At which biaxial strain in the (0001) plane does the volume per atom of Al2AsP (R3m) reach 21.67 Å³, within 0.03 Å³? Calculations with PBEsol in VASP answer this. Calculations are available only at the following settings: -1, -0.5, 0, +0.5 and +1 %.

Our starting point is -1 %, which gives 21.34 Å³.

The value so far is too low. Since stretching a crystal usually gives it more volume, the next setting should lie on the side this indicates, so we try 0 %. It gives 21.66 Å³.

The result lies within the tolerance, so no further runs are needed.